This protocol describes a search through 12 crystals that contain caesium for a mean nearest-neighbour distance of 2.604 Å, within 0.070 Å. The candidates are calculated one by one with CP2K at the PBE+D3(BJ) level.

Before the search, the mean atomic mass of each candidate is available. The values are these:

```
candidate          structure  mean atomic mass (u)
CsRbMg2Cl6             P-6m2                 47.97
CsPbI3      cubic perovskite                144.16
CsPbBr3     cubic perovskite                115.96
CsP4F13                  I-4                 27.99
Cs3Sb                  Fm-3m                130.12
Cs2SnI6                Fm-3m                127.33
Cs2TlBiBr6            P4/mmm                115.86
CsAs4F13                 I-4                 37.75
CsPbF3      cubic perovskite                 79.42
CsNa3                 P4/mmm                 50.47
CsAgF2                  R-3m                 69.69
CsPbCl3     cubic perovskite                 89.29
```

Previous results for crystals that contain caesium suggest a rule we can use here: a higher mean atomic mass mostly comes with a larger mean nearest-neighbour distance. We pick candidates accordingly.

For CsPbI3, the first candidate, the mean nearest-neighbour distance is 3.432 Å. That is too high, so a crystal with a lower mean atomic mass is next: CsPbCl3, with a mean atomic mass of 89.29 u. It gives 3.068 Å. Too high. The next candidate should have a lower mean atomic mass, so we take CsAgF2, whose mean atomic mass is 69.69 u. Result: 2.654 Å. This is within tolerance: CsAgF2, with 2.654 Å (target 2.604 Å, three runs in total).